What strain along [111] under uniaxial stress gives BAs (zinc blende) the wanted band gap

Aim of these runs: find the strain along [111] under uniaxial stress at which the band gap of BAs (zinc blende) comes to 1.172 eV within 0.006 eV. Method: PBE, program: FLEUR. Before these calculations I had relaxed all crystal structures with PBEsol. The settings available to me are 0, +1.2, +2.4 and +3.6 %, and no others.

The first setting I try is +2.4 %. Result: 1.113 eV. This falls short of the target. I do not yet know the direction, so the second run is at 0 %. Result: 1.186 eV. With the target between the values at 0 % and +2.4 %, I pick +1.2 % between them. It gives 1.154 eV. No setting reaches 1.172 eV within the tolerance. The neighbouring settings 0 % and +1.2 % give results on either side of it, but neither is close enough. The closest is 0 %, at 1.186 eV. A straight line between the two results reaches 1.172 eV at about +0.5 %.